The goal is a mean nearest-neighbour distance of 2.6161 Å for NbSe2 (single layer), within 0.0008 Å. We look for the biaxial strain in its plane that gives it. The runs use PET-MAD-S 1.6 in UPET. The catch is that runs exist for 0, +0.5, +1 and +2 % and for nothing in between.

Start with 0 %. The value comes out at 2.6083 Å.

Right now we are too low. From physics, stretching a crystal usually moves its atoms apart. So the next run should use +1 %. That run gives 2.6156 Å. This is close enough to 2.6161 Å. We are done, after two runs.